# Y2Sc3N5 (R-3m): density as controlled by strain along [0001] under uniaxial stress

Using PET-OMAD-S in UPET 0.3.1, the strain along [0001] under uniaxial stress was adjusted from run to run to bring the density of Y2Sc3N5 (R-3m) to 5.226 g/cm³, within 0.005 g/cm³. The available settings are limited to -3, -2, -1 and 0 %.

Run 1 is at -2 % and gives 5.197 g/cm³. It is known that stretching a crystal usually lowers its density. As the value at this point was too low, -3 % was chosen next and returned 5.227 g/cm³.

As this is close enough to the target of 5.226 g/cm³, no further runs were needed. By interpolation, the value of exactly 5.226 g/cm³ corresponds to roughly -2.97 %.